## Searching among crystals of three elements for a chosen maximum zone-centre phonon frequency without LO shift

Which of 13 crystals of three elements has a maximum zone-centre phonon frequency without LO shift of 621.54 cm⁻¹, to within 20.00 cm⁻¹? To find out, the maximum zone-centre phonon frequency without LO shift is calculated for one candidate at a time with MACE-MPA-0 in MACE.

The volume per atom of every candidate is known from earlier calculations and is listed here.

| candidate | structure | volume per atom (Å³) |
|---|---|---|
| HgCdSe2 | P3m1 | 30.690 |
| Al2SeO2 | I4/mmm | 12.452 |
| Co6NiRu | Pmm2 | 11.324 |
| Al4AsP3 | Cm | 21.270 |
| MgGa2Sb2 | R-3m | 27.079 |
| Hf3Ta5N8 | Amm2 | 10.986 |
| Ti7CoSi8 | Pm | 14.302 |
| Sr3Pt2O7 | C2/m | 14.040 |
| SnPTe3 | P2_1/c | 32.734 |
| Nb2PtSi2 | Immm | 15.187 |
| Zn4Ga2O7 | P6_3/mmc | 11.734 |
| In2Cd2O5 | P6_3/mmc | 15.341 |
| LaYSb2 | R-3m | 32.545 |

The choice is guided by what earlier results show for crystals of three elements: those with a larger volume per atom mostly have a lower maximum zone-centre phonon frequency without LO shift.

The first candidate is MgGa2Sb2, with a maximum zone-centre phonon frequency without LO shift of 192.13 cm⁻¹.

Too low, so we turn to a smaller volume per atom, choosing Hf3Ta5N8 (10.986 Å³), which gives 634.39 cm⁻¹.

This crystal is the one the search set out to find.